**What biaxial strain in the (0001) plane brings the in-plane stress of Al3Cu2 (P-3m1) to a target value**

Here the goal is an in-plane stress of 2.676 GPa for Al3Cu2 (P-3m1), within 0.500 GPa, and the setting to vary is biaxial strain in the (0001) plane. All runs use PBEsol in the unnamed plane-wave code. Keep in mind that calculations could only be done for -2, -1, +1 and +2 %.

The first run, at -1 %, gives -2.836 GPa. So far the result is too low, and more stretching needs more tensile stress. That points to +1 %, and running it gave 2.525 GPa. Close enough: the result is within tolerance, and two runs were needed in total.